### Volume per atom of BaSn5 (P6/mmm) as a function of share of Sn replaced by Ga

Task: find the share of Sn replaced by Ga at which BaSn5 (P6/mmm) has a volume per atom of 29.4 Å³, within 0.4 Å³. The runs use r2SCAN in GPAW. The available settings are 0, 20, 60, 80 and 100 %, and no others.

We begin at 80 % and get 24.3 Å³.

This is below the target. With only one run, the direction is unclear. So we also run at 100 %. The result is 22.5 Å³.

A linear estimate from the last two runs gives about 23 %. The closest setting we can use is 20 %. The result is 29.1 Å³.

The value lies within the tolerance, so we stop.